# Matching a wanted mean nearest-neighbour distance within crystals that contain nitrogen

We have 13 crystals that contain nitrogen and want one whose mean nearest-neighbour distance is 2.29 Å, give or take 0.03 Å. The mean nearest-neighbour distance is calculated with MACE-MPA-0 in MACE 0.3.16, one candidate at a time. Each candidate's mean atomic mass is known in advance, and the list is below.

```
candidate             mean atomic mass (u)
LaTiS2N (I2_12_12_1)                 52.98
La3ScN (Pm-3m)                       95.14
Ga3SbAsPN2 (Cm)                      58.10
MgTiN2 (P3m1)                        25.05
ZrCuN2 (R-3m)                        45.70
HfMo2CN2 (P-3m1)                     68.40
Ca3PN (Pm-3m)                        33.04
AlB2N3 (I-4m2)                       15.10
HfTi3N4 (P-6m2)                      47.26
BaLi4N2 (I4_1/amd)                   27.59
Sc3Ta3Al2N2 (Amm2)                   75.97
YGa4N5 (C2/m)                        43.78
Y2ScBN4 (Cm)                         36.20
```

Earlier results for crystals that contain nitrogen show that those with a higher mean atomic mass mostly have a larger mean nearest-neighbour distance. We use this to guide the choice. Our first calculation, for Y2ScBN4, gives 1.79 Å. The result is below the target, so the next pick has a higher mean atomic mass. That is Sc3Ta3Al2N2, with 75.97 u, and it gives 2.30 Å. With that, we have found the crystal we wanted, and no further candidates need checking.